The task is to find the pressure at which Ta3VO10 (Pm) has a minimum direct gap of 1.80 eV, within 0.01 eV. The calculations are carried out with WC in SIESTA. The runs are restricted to 0, 3, 6 and 9 GPa, and no other settings can be used.

Starting at 0 GPa, we obtain 1.66 eV. At the extreme setting the value is too low. With no setting further out to try, the search has to continue on the opposite side, and 3 GPa is the next candidate. Its result is 1.75 eV.

From a straight line through the two most recent points, the target lies near 4.7 GPa. At 6 GPa, the nearest available setting, the result is 1.80 eV. That is within the tolerance, so the search finishes after three runs.